Calculations with MACE-MPA-0, carried out in MACE, are used to find the biaxial strain in the (010) plane that brings the volume per atom of TaNb2VO10 (P1) to 13.45 Å³, within 0.03 Å³. Of all possible settings, only -4.5, -3, -1.5 and 0 % are covered by calculations.

The first run, at −1.5 %, gives 13.86 Å³. The value so far is too high. Since stretching a crystal usually gives it more volume, the next setting is −4.5 %, on the side this points to. It gives 13.45 Å³. That result meets the target of 13.45 Å³ within the tolerance, so no further runs are needed.